A series of PBE calculations with VASP 6.6.1 was used to identify the pressure at which the mean nearest-neighbour distance of AlInCdO4 (R3m) comes to 1.993 Å, within 0.001 Å. Calculations are available only at the following settings: 0, 1.5, 3, 4.5 and 6 GPa.

At 4.5 GPa, the calculation gives 2.000 Å.

Because pressure usually brings the atoms closer together, a value that is too high indicates on which side the target lies. The next run was therefore made at 6 GPa and yielded 1.994 Å. This lies within the tolerance of the target value, and the search therefore stops here.